### Crystals of space group I4mm that contain iridium screened for a target Young's modulus

Which of 8 crystals of space group I4mm that contain iridium has a Young's modulus of 194 GPa, within 4 GPa? The Young's modulus is calculated with MACE-MPA-0 in MACE, one candidate at a time.

Earlier calculations give the volume per atom of all candidates. They are collected in the following table.

```
candidate      volume per atom (Å³)
CoIrRuSi6                    14.521
Al6Ni2PtRh2Ir                13.213
ScIrSi3                      16.235
CoNiIrSi6                    13.967
TiAlIr                       15.140
Co3IrRu                      12.423
BaSrIrO4                     15.111
Pt3IrSi4                     14.340
```

In earlier results for crystals of space group I4mm that contain iridium, the Young's modulus is mostly lower where the volume per atom is larger. This was taken as a guide for the search among crystals of space group I4mm that contain iridium.

Starting with Co3IrRu, a Young's modulus of 321 GPa is obtained.

This is too high, so a crystal with a larger volume per atom is taken next: CoIrRuSi6, with 14.521 Å³. It gives 87 GPa.

The target corresponds, by a straight line through the two latest results, to a volume per atom of about 13.562 Å³. Al6Ni2PtRh2Ir is closest at 13.213 Å³. It gives 195 GPa.

This matches the target within the tolerance, and the search ends with this crystal.